## Matching a wanted Debye temperature across crystals that contain arsenic

The task is to find, among 13 crystals that contain arsenic, a crystal whose Debye temperature is 222.2 K within 8.0 K. Each candidate is calculated in turn with r2SCAN+rVV10, using the unnamed code.

Earlier calculations give the volume per atom of each candidate:

| candidate | structure | volume per atom (Å³) |
|---|---|---|
| Al3In3Bi3AsP2 | Cm | 28.88 |
| In3As2P | Imm2 | 27.21 |
| AlGaSbAs | R3m | 25.57 |
| RbPb2AsBr2 | P-6m2 | 32.89 |
| GaInAs2 | Amm2 | 25.19 |
| Ca4As2O | I4/mmm | 22.36 |
| AlInBiAs | R3m | 29.86 |
| GaInAs2 | R3m | 25.30 |
| In4As3P | Amm2 | 27.44 |
| GaAlAs2 | P-4m2 | 22.62 |
| In3As2P | P3m1 | 27.21 |
| Al3As2P | Imm2 | 21.93 |
| In6SbAs2P3 | P31m | 27.74 |

The choice of candidate rests on a trend from earlier results for crystals that contain arsenic. Those with a larger volume per atom mostly show a lower Debye temperature.

1. Starting with Al3In3Bi3AsP2, the Debye temperature comes out as 235.0 K.
2. The result is too high. With a larger volume per atom of 29.86 Å³, AlInBiAs is next and gives 223.2 K.

This is the crystal sought. It was found after two runs.